## Finding the pressure that gives SrCaO2 (R-3m) a chosen maximum zone-centre phonon frequency without LO shift

For SrCaO2 (R-3m), we look for the pressure at which the maximum zone-centre phonon frequency without LO shift equals 476 cm⁻¹ within 1 cm⁻¹. Each run uses r2SCAN in the unnamed code. We can run the calculation only at 0, 2, 4 and 6 GPa.

We start the search at 0 GPa, which gives 457 cm⁻¹.

With the first run at the outermost setting and its value too low, all remaining settings lie on a single side. The calculation therefore continues with 4 GPa, which yields 476 cm⁻¹.

The result is close enough to the target of 476 cm⁻¹, so no further run is needed.